The aim is to find the biaxial strain in its plane at which CrBrO (single layer) has an effective hole mass of 0.819 mₑ, to within 0.006 mₑ. Calculations use PBE+U in SIESTA. Only the settings -3, -1.5, 0, +1.5 and +3 % can be used.

The search begins at -1.5 %, which gives 0.804 mₑ.

The result falls short of the target. With one point the direction is unknown, so we try 0 %, which gives 0.836 mₑ.

No available setting meets the target. The results for the neighbouring settings -1.5 % and 0 % bracket 0.819 mₑ, but both lie outside the tolerance. -1.5 % comes closest, at 0.804 mₑ. Between the two, a straight line gives about -0.8 %.